**Finding the biaxial strain in the (001) plane at which ZrGeO4 (I4_1/a) reaches a set band gap**

Target: a band gap of 3.695 eV for ZrGeO4 (I4_1/a), with a tolerance of 0.020 eV. The setting to vary is the biaxial strain in the (001) plane, and the calculations use PBEsol in the unnamed code. The settings available for the runs are -1.5, -0.75, 0, +0.75 and +1.5 %, and no others.

Run one is at +0.75 %. It gives 3.837 eV. Too high so far. To learn which way to move, we add a run at 0 %, which gives 3.911 eV. Following a straight line through the two latest results, the target should lie near +2.19 %. The run at +1.5 %, the nearest setting, gives 3.708 eV. That is within the tolerance, and the search ends after three runs.